The question was which of 12 crystals that contain germanium had a formation energy of -0.5159 eV/atom, within 0.0400 eV/atom. The formation energy was calculated for one candidate at a time with LDA in GPAW.

Before the search, the volume per atom of every candidate was available from earlier work, and these values were tabulated as follows.

```
candidate	volume per atom (Å³)
ZnCu2GeSe4 (I-42m)	20.747
Si2Ge5C (P3m1)	18.865
HfGeO4 (Cmmm)	10.739
HfSiGe2 (P-4m2)	23.748
Ru2SiGe (Heusler)	12.704
WMoGe (P3m1)	15.079
SiGe4 (C2/m)	21.735
Ge3Pb (P3m1)	26.083
SiGe (I-4m2)	16.385
GeSn6C5 (P3m1)	16.997
WMoGeC (P3m1)	12.498
NiPtSiGe (Pmn2_1)	13.784
```

The choice was guided by earlier results for crystals that contain germanium, in which a larger volume per atom mostly went with a higher formation energy.

The search began with SiGe4, which gave 0.0098 eV/atom. This was too high, so a crystal with a smaller volume per atom was tried next: ZnCu2GeSe4, with a volume per atom of 20.747 Å³. It gave -0.3382 eV/atom. The last two results, joined by a straight line, pointed to a volume per atom of about 20.242 Å³. The nearest remaining candidate, Si2Ge5C with 18.865 Å³, gave 0.2984 eV/atom. Contrary to the rule of thumb, Si2Ge5C moved the result away from the target. The volume per atom evidently did not decide the outcome on its own, and the search went on. As the result lay above the target, NiPtSiGe was taken next for its smaller volume per atom of 13.784 Å³, and it gave -0.5245 eV/atom. The search therefore ended with this crystal, which came within the tolerance of the target.